Search for a target minimum direct gap among crystals that contain potassium

Which of 13 crystals that contain potassium has a minimum direct gap of 2.909 eV, within 0.300 eV? Candidates are calculated one at a time with GLLB-SC in GPAW 26.7.0. Before the calculations, the structures were relaxed using PBEsol. Known values of mean atomic mass for each candidate are given in the table.

| candidate | structure | mean atomic mass (u) |
|---|---|---|
| KNbO3 | Pm | 36.0 |
| K2BaGeO4 | I-4 | 44.0 |
| K3Sb | P6_3/mmc | 59.8 |
| K3P | P6_3/mmc | 37.1 |
| K3Bi | P6_3/mmc | 81.6 |
| K3NaS2O8 | P-3m1 | 23.7 |
| K4ZnAs2 | R-3m | 53.1 |
| K2AuAs | Cmcm | 87.5 |
| KHF2 | I4/mcm | 19.5 |
| KAgO2 | Cmcm | 44.7 |
| KSbF6 | Fm-3m | 34.4 |
| KScO2 | R-3m | 29.0 |
| K4BeP2 | R-3m | 32.5 |

For crystals that contain potassium, earlier results indicate that the minimum direct gap is mostly smaller when the mean atomic mass is higher. This rule guided the next choice.

The first candidate is K3Bi, with a minimum direct gap of 1.739 eV. The value is under the target. Next is K3Sb, whose mean atomic mass is lower, at 59.8 u. The result is 2.446 eV. A straight line through the last two results puts the target at a mean atomic mass of about 45.5 u. Of the crystals left, KAgO2 comes nearest, at 44.7 u, and gives 2.824 eV. This crystal is therefore the one that was looked for.